**Crystals that contain cadmium: looking for a suitable volume per atom**

Here is the search for a volume per atom of 33.8 Å³, within 0.5 Å³, among 10 crystals that contain cadmium. The volume per atom was calculated for one candidate at a time, with PBE in CP2K 2026.2.

The mean atomic mass of each candidate, which was already available, is shown in the table that follows.

```json
[
  {"candidate": "ZrCdSbN", "structure": "P3m1", "mean atomic mass (u)": 84.9},
  {"candidate": "In2CdTe2Se2", "structure": "Aem2", "mean atomic mass (u)": 107.9},
  {"candidate": "CdPb3Te2S2", "structure": "P4/mmm", "mean atomic mass (u)": 131.7},
  {"candidate": "ZrCdN2", "structure": "R-3m", "mean atomic mass (u)": 57.9},
  {"candidate": "CaCdH2Cl2O2", "structure": "P3m1", "mean atomic mass (u)": 32.2},
  {"candidate": "CdGeAsN", "structure": "P3m1", "mean atomic mass (u)": 68.5},
  {"candidate": "YCd4SbS4", "structure": "P4/mmm", "mean atomic mass (u)": 78.9},
  {"candidate": "CdO", "structure": "zinc blende", "mean atomic mass (u)": 64.2},
  {"candidate": "CdTe", "structure": "rock salt", "mean atomic mass (u)": 120.0},
  {"candidate": "CdSnSbN", "structure": "P3m1", "mean atomic mass (u)": 91.7}
]
```

Within crystals that contain cadmium, earlier results point to a larger volume per atom for those with a higher mean atomic mass in most cases, so I used that as a guide.

The search began with CaCdH2Cl2O2, giving 16.4 Å³. That is too low, so the next candidate had a higher mean atomic mass: In2CdTe2Se2, at 107.9 u. It gave 34.1 Å³. So this is the crystal in question, and the search ended after two runs.